Which share of O replaced by S brings CaIrO3 (Cmcm) to the wanted formation energy

I searched for the share of O replaced by S at which the formation energy of CaIrO3 (Cmcm) is -1.04 eV/atom, give or take 0.03 eV/atom, using PBE in Quantum ESPRESSO 7.5. Keep in mind that the calculations can only be done at 0, 16.7, 66.7, 83.3 and 100 %.

The first run, at 66.7 %, gave -1.10 eV/atom. Too low, but with only one run I couldn't tell which way to move. A second run at 0 % gave -1.68 eV/atom. Since the last step went the wrong way, I switched to 83.3 % on the other side and got -1.03 eV/atom. This lands close enough to the target of -1.04 eV/atom, and the search ended after three runs. Exactly -1.04 eV/atom should lie at about 80.9 %, interpolating between the runs.